### Selecting a crystal by maximum gap near the Fermi level from point defects in crystals that contain silicon

The goal is a maximum gap near the Fermi level of 2.752 eV, with a tolerance of 0.100 eV. We go through 13 point defects in crystals that contain silicon one at a time and calculate the maximum gap near the Fermi level with r2SCAN in the unnamed plane-wave code.

The following table lists the distance to the site's neighbours for each candidate, taken from earlier calculations.

```
candidate,crystal structure,defect,mean distance to neighbours (Å)
SiGe9,I-4,"Sn-doped, cell of 40 atoms",2.5911
MgZnSiO4,Imma,"B-doped, cell of 56 atoms",1.8534
Si3Ge3N8,Imm2,"In-doped, cell of 28 atoms",2.0364
MgCdSi2As4,I-4,"Te-doped, cell of 40 atoms",2.7487
Mg2Si,antifluorite,"Al-doped, cell of 48 atoms",2.6351
SiGe3O8,C2,8.33% Bi,2.1001
VCoSi,half-Heusler,25% Pd,2.4514
Y2Si2O7,P2_1/m,"Sb-doped, cell of 44 atoms",1.9604
Si3N4,P6_3/m,"Pd-doped, cell of 42 atoms",1.9875
Zn2SiGeAs4,I-4,"Al-doped, cell of 32 atoms",2.4365
Mg2SiSnO6,R3,"In-doped, cell of 40 atoms",2.1300
MgZnSiGeO6,R3,"Sb-doped, cell of 40 atoms",2.2980
CdAg2SiS4,Pmn2_1,"Ge-doped, cell of 32 atoms",2.2275
```

Earlier results for point defects in crystals that contain silicon show that those with a larger distance to the site's neighbours mostly have a smaller maximum gap near the Fermi level. This guides the choice of the next candidate.

First, we calculate Pd-doped Si3N4 and obtain 3.110 eV. The result lies above the target. We move to a larger distance to the site's neighbours and take SiGe3O8 with 8.33% Bi (2.1001 Å), which yields 2.388 eV. A straight line through the last two results puts the target at a distance to the site's neighbours of about 2.0433 Å. Of the remaining candidates, In-doped Si3Ge3N8 comes nearest (2.0364 Å) and gives 2.815 eV. With this result, the crystal matches the target, and the search finishes.